My aim was to find the pressure for which the density of SnSe2 (CdI2 type) comes to 5.94 g/cm³ with an accuracy of 0.04 g/cm³. I did this with r2SCAN+rVV10 in the unnamed code. Only -1, 0, 0.9, 2.1, 4.5, 9, 15, 22.5 and 30 GPa could be used as settings in my runs.

The first calculation was at 9 GPa, and the result was 6.88 g/cm³. The value so far was too high. Since pressure raises the density, I moved to 2.1 GPa, which gave 6.18 g/cm³. I drew a straight line through my last two results, which crosses the target near -0.27 GPa. The nearest setting available was 0 GPa, giving 5.82 g/cm³. From a linear estimate based on the last two runs, the target should be at about 0.70 GPa. I ran the closest available setting, 0.9 GPa, and got 6.00 g/cm³. Neither 0 GPa nor 0.9 GPa gives a result within the tolerance of the target, although the target of 5.94 g/cm³ lies between their results and the two settings are neighbours. The best I could get was 6.00 g/cm³ with 0.9 GPa. A straight line between the two results reaches the target at roughly 0.60 GPa.